### A screen of crystals that contain manganese for a given mean nearest-neighbour distance

This record asks which of 9 crystals that contain manganese has a mean nearest-neighbour distance of 2.57 Å, to within 0.02 Å. The mean nearest-neighbour distance is calculated for one candidate at a time with PBEsol in the unnamed plane-wave code. For reference, the mean atomic mass of every candidate is given below.

```
candidate  structure  mean atomic mass (u)
BaMn2Si2      I4/mmm                 60.68
MnNi2P       Heusler                 50.82
MnCrAs2         Pnnm                 64.19
MnIrB2P2          P1                 55.12
MnZnNiRh        Pmmm                 70.48
Mn2CuIr         C2/m                 91.41
La2MnNiO6        R-3                 48.74
MnNi4Ge3       Im-3m                 63.45
ZrMnIrSi       F-43m                 91.62
```

Earlier work on crystals that contain manganese suggests that their mean atomic masses and mean nearest-neighbour distances mostly rise together, a higher mean atomic mass going with a larger mean nearest-neighbour distance. That guided the selection here.

First candidate: ZrMnIrSi, 2.63 Å. Too high. Moving to a lower mean atomic mass, the search takes Mn2CuIr, at 91.41 u, which returns 2.56 Å. That matches 2.57 Å closely enough, so the search stops after two runs.